The aim is to identify which of 12 crystals of space group Pm-3m has a Young's modulus of 189 GPa, within 10 GPa. The Young's modulus is calculated for one candidate at a time, using MACE-MPA-0 in MACE 0.3.16.

The table below lists the previously calculated mean nearest-neighbour distance for each of the candidates.

| candidate | mean nearest-neighbour distance (Å) |
|---|---|
| Lu3ScS4 | 2.6803 |
| Hf4CN3 | 2.2726 |
| Te | 3.1951 |
| GaFe3C | 2.0466 |
| ZrIn3N4 | 2.3598 |
| Na3TlTe3 | 3.1741 |
| Co3HgC | 2.0813 |
| Pb4Te3S | 3.2308 |
| ScSn3N4 | 2.4093 |
| Cd4Se3S | 2.8438 |
| SbO | 2.3378 |
| ZnNi3C | 2.0329 |

For crystals of space group Pm-3m, previous results indicate that the Young's modulus is mostly lower where the mean nearest-neighbour distance is larger. The next candidate is chosen on this basis. The search begins with Pb4Te3S. Its Young's modulus is calculated to be 51 GPa. As the result is too low, a candidate with a smaller mean nearest-neighbour distance is taken next. For Cd4Se3S (2.8438 Å), the calculation gives 72 GPa. Since the result falls short of the target, the next candidate should have a smaller mean nearest-neighbour distance. ScSn3N4, at 2.4093 Å, is selected and yields 119 GPa. The value lies below the target. The search therefore moves to Co3HgC, whose mean nearest-neighbour distance of 2.0813 Å is smaller, and obtains 213 GPa. On a linear estimate from the last two results, the target corresponds to a mean nearest-neighbour distance of about 2.1650 Å. The candidate nearest to this is Hf4CN3, at 2.2726 Å, and the calculation gives 441 GPa. For Hf4CN3, the value departs from the target rather than approaching it. This indicates that other factors besides the mean nearest-neighbour distance play a role. The search goes on. Being above the target, this result points to a crystal with a larger mean nearest-neighbour distance. ZrIn3N4, whose mean nearest-neighbour distance is 2.3598 Å, gives 182 GPa. This crystal is therefore the one sought, and the search ends after six runs.